We calculate the density of CoNi3Si8 (Pmmm) with PET-OMat-S in UPET at several values of the biaxial strain in the (001) plane until it equals 4.909 g/cm³ within 0.008 g/cm³. The available settings are -1.5, -0.75, 0, +0.75 and +1.5 %, and no others.

The first run, at −0.75 %, gives 4.892 g/cm³.

So far the value is too low, and stretching a crystal usually lowers its density. This points to −1.5 %, giving 4.931 g/cm³. Neither −1.5 % nor −0.75 %, adjacent settings whose results straddle 4.909 g/cm³, is within the tolerance. The nearer result is that of −0.75 %, 4.892 g/cm³, and interpolating between the two gives roughly −1.08 %.